We search 9 films that contain arsenic for a minimum direct gap of 0.50 eV. The tolerance is 0.05 eV. Candidates are calculated one after the other with PBE in CP2K. Earlier calculations provide the following values of mean nearest-neighbour distance.

| candidate | crystal structure | film | mean nearest-neighbour distance (Å) |
|---|---|---|---|
| AlAs(110) | zinc blende | 8.1 Å | 2.4582 |
| Cd2As2O7(110) | C2/m | 16.7 Å | 1.8229 |
| Al2GaAs2P(11-20) | P3m1 | 5.9 Å | 2.4210 |
| BaZn2As2(101) | – | 12 Å, As at the surface | 2.6942 |
| GaInSbAs(11-20) | R3m | 6.5 Å | 2.6186 |
| Co2SbAsS2(001) | P2_1 | 17.2 Å | 2.3096 |
| GaIn2As2P(11-20) | P3m1 | 6.3 Å | 2.5245 |
| CaCd2As2(11-20) | P-3m1 | 8.9 Å | 2.7786 |
| Cd2AsCl(11-20) | P3m1 | 9.0 Å | 2.5969 |

Among films that contain arsenic, those with a larger mean nearest-neighbour distance mostly have a smaller minimum direct gap, according to earlier results. The search uses this trend.

For BaZn2As2(101), the first candidate, the minimum direct gap is 0.39 eV. Below the target, the search moves to a smaller mean nearest-neighbour distance and takes GaInSbAs(11-20) (2.6186 Å). This gives 0.48 eV. GaInSbAs(11-20) gives 0.48 eV and so meets the target of 0.50 eV after two runs.